A crystal with a prescribed longitudinal speed of sound from among crystals of space group R-3 that contain oxygen

Among 15 crystals of space group R-3 that contain oxygen, I looked for one with a longitudinal speed of sound of 5.382 km/s within 0.100 km/s, calculating the longitudinal speed of sound with MACE-MPA-0 in MACE 0.3.16 for one candidate at a time. The following table gives the previously calculated volume per atom for each candidate.

| candidate | volume per atom (Å³) |
|---|---|
| ScInB2O6 | 10.6 |
| Y2TeO6 | 17.7 |
| Li16Ta2As8O | 17.5 |
| BaY2FeO6 | 15.7 |
| SrCaC2O6 | 13.7 |
| CaLa2SiO6 | 12.6 |
| La4Zr2SiO12 | 13.0 |
| La2MgSiO6 | 11.3 |
| Sc3InO6 | 12.3 |
| La2AlRuO6 | 12.0 |
| Li2TaNbO6 | 11.0 |
| LaIrPb2O6 | 15.5 |
| AlInB2O6 | 9.4 |
| Na2NbBiO6 | 13.1 |
| La4ZrSi2O12 | 12.0 |

Earlier results for crystals of space group R-3 that contain oxygen show that those with a larger volume per atom mostly have a lower longitudinal speed of sound. I used this trend to guide the choice of candidates.

I began with Li2TaNbO6 and found a longitudinal speed of sound of 6.816 km/s. The result lies above the target, which calls for a larger volume per atom. I took SrCaC2O6, at 13.7 Å³, and its calculation gave 5.882 km/s. A linear estimate from the last two results places the target near a volume per atom of 15.1 Å³. The nearest remaining candidate is LaIrPb2O6, with 15.5 Å³, which gave 3.556 km/s. After three runs, the search ends without a match. The results so far, together with the rule that guided the search, place the wanted crystal at a volume per atom between 13.7 Å³ and 15.5 Å³, yet none of the untried candidates falls in that interval. The closest value I obtained was 5.882 km/s, for SrCaC2O6.